## Selecting from crystals that contain selenium by mean nearest-neighbour distance

Among 8 crystals that contain selenium, the aim is a mean nearest-neighbour distance of 2.6328 Å within 0.0200 Å. Candidates are calculated one after another with PBE in VASP.

Already available for all candidates is the mean atomic mass, listed here.

```
candidate     structure  mean atomic mass (u)
ZnCd3Se2S2         P3m1                  78.1
Sc4Se3O3            R32                  46.5
MgHgTeSe           Pmm2                 107.9
La3SeS2            Immm                  93.3
Zn4SeS3             R3m                  54.6
Sb2Te2Se         P2_1/m                 115.5
ZnPb3Se2S2       I4/mmm                 113.6
MgZn2HgSe2S2         P1                  72.2
```

Among crystals that contain selenium, a higher mean atomic mass has mostly gone with a larger mean nearest-neighbour distance in earlier results, and the search uses this as a guide.

For Zn4SeS3, the first candidate, the result is 2.3693 Å.

For La3SeS2, chosen for its higher mean atomic mass of 93.3 u after a result that was too low, the calculation gives 2.9410 Å.

According to a straight line through the last two results, the target corresponds to a mean atomic mass near 72.4 u. MgZn2HgSe2S2, whose mean atomic mass of 72.2 u is closest among those left, yields 2.4360 Å.

From a linear estimate through the last two results, the target lies near a mean atomic mass of 80.4 u. The closest remaining candidate is ZnCd3Se2S2, at 78.1 u, which gives 2.5434 Å.

Search outcome: the results so far and the rule guiding the search indicate that the wanted crystal should have a mean atomic mass between 78.1 u and 93.3 u. None of the untried candidates falls in that range. The closest value found was that of ZnCd3Se2S2, at 2.5434 Å, after four runs.